# Finding a crystal with a given change in volume per atom among point defects in crystals that contain oxygen

The goal is a change in volume per atom of 4.72 %, within 0.20 %, among 14 point defects in crystals that contain oxygen. Each candidate is calculated in turn, using MACE-MPA-0+D3(BJ) in MACE 0.3.16.

Known values of the distance to the site's neighbours, taken from earlier calculations, are given for all candidates in the table.

```
candidate   crystal structure                                                                defect  mean distance to neighbours (Å)
NaLiNb2O6                  R3                                            Pb-doped, cell of 40 atoms                            2.528
BaSrZrHfO6             P4/mmm                                            In-doped, cell of 40 atoms                            2.137
LiCuAg6O4                I222                                            Cl-doped, cell of 24 atoms                            2.554
HgO                    P3_221  N-doped, −0.75% biaxial strain in the (0001) plane, cell of 24 atoms                            2.082
SrZrO3                   Pnma                                                               4.17% P                            2.392
ZrHf3O8                 P-4m2                                            Ta-doped, cell of 48 atoms                            1.933
ZrO2                 P4_2/nmc                                             W-doped, cell of 24 atoms                            2.058
Mg2ZnO3                 P-3m1                                            In-doped, cell of 24 atoms                            2.191
ScAlO3                    R3c                                                              12.5% Zr                            2.148
CaWO4                  I4_1/a                                            Ti-doped, cell of 24 atoms                            1.882
ScAl2GaO6               P-3m1                                                              4.17% Cl                            2.300
HfGeO4                   Cmmm                                                               6.25% N                            1.973
SiO2                       P1                                            Ga-doped, cell of 24 atoms                            1.838
ZnCdO2                   P3m1                                            Cu-doped, cell of 32 atoms                            2.040
```

Guiding the search is a trend seen earlier in point defects in crystals that contain oxygen, whose members with a larger distance to the site's neighbours mostly show a larger change in volume per atom.

First up is In-doped Mg2ZnO3: 4.41 %.

Too low. Moving to a larger distance to the site's neighbours, we try ScAl2GaO6 with 4.17% Cl (2.300 Å) and get 3.48 %.

This run on ScAl2GaO6 with 4.17% Cl went the wrong way, showing that distance to the site's neighbours is not the only factor. We continue the search. With the result too low, we turn to SrZrO3 with 4.17% P, which has a larger distance to the site's neighbours (2.392 Å). Result: 2.61 %.

With SrZrO3 with 4.17% P, the value moved away from the target despite the rule of thumb. Since distance to the site's neighbours does not settle it alone, the search continues. Since the result falls short, the next pick has a larger distance to the site's neighbours: Cl-doped LiCuAg6O4 at 2.554 Å, yielding 5.13 %.

A linear estimate based on the last two results gives a distance to the site's neighbours of about 2.528 Å. Of the remaining crystals, Pb-doped NaLiNb2O6 is closest at 2.528 Å, and its result is 4.63 %.

With this result, the crystal that was looked for is found after five runs.